Among 11 crystals that contain palladium, we want the one that reaches a maximum atomic spin moment of 0.573 μB, within 0.100 μB. We compute the maximum atomic spin moment with PBEsol in the unnamed plane-wave code, one crystal after another.

Earlier calculations already give the density of states near the Fermi level of each candidate, so we list them here.

| candidate | structure | DOS within 0.2 eV of the Fermi level (states/eV per atom) |
|---|---|---|
| CeMgPd | P-62m | 2.7 |
| Ni7Pd | C2/m | 1.6 |
| MnCo5Pd2 | I4/mmm | 1.1 |
| FeNi3Pd2 | P4mm | 1.4 |
| Fe2Ni4PdPt | Pmmm | 0.8 |
| In2Co3Pd3Sn2 | Pmm2 | 0.9 |
| Co3Ni3Pd4 | Cm | 1.2 |
| Fe2PdRu | P4/mmm | 1.6 |
| CrPd3Rh5 | Imm2 | 1.1 |
| MnPd2Ge | Heusler | 0.5 |
| MnPdSb | half-Heusler | 0.3 |

We lean on a trend from earlier results. In crystals that contain palladium, the ones with a higher density of states near the Fermi level mostly show a smaller maximum atomic spin moment, and that tells us where to look.

First up is MnPdSb. It comes out at 3.835 μB.

Since we're above the target, we try Ni7Pd, with its higher density of states near the Fermi level of 1.6 states/eV per atom. It gives 0.712 μB.

The result is above the target, so we go for a higher density of states near the Fermi level. With CeMgPd, at 2.7 states/eV per atom, we get 0.621 μB.

This crystal meets 0.573 μB, and we need to look no further.